The question here is at which pressure the lattice parameter a of LiMnO2 (Pmmn) reaches 2.7924 Å, within 0.0009 Å. We answer it with calculations using PBE in VASP. Results can be looked up for the settings 0, 2, 4 and 6 GPa, but not for any intermediate setting.

At 0 GPa, the first run gives 2.7984 Å.

Given that the value is too high and that pressure usually shortens the lattice parameters, the appropriate next setting is 2 GPa. It yields 2.7924 Å. With this result the target of 2.7924 Å is met, and the search ends.